Which strain along [111] under uniaxial stress gives Ge (diamond) a density of 5.23 g/cm³? A deviation of up to 0.01 g/cm³ is accepted. The density is calculated with MACE-MPA-0 in MACE. Only -2.4, -1.2, 0, +1.2 and +2.4 % are open to calculation.

We start at 0 % and get 5.16 g/cm³. The result is too low, and stretching a crystal usually lowers its density. So −2.4 % is the next setting. It yields 5.23 g/cm³. This meets the target, 5.23 g/cm³, within the tolerance. The search took two runs.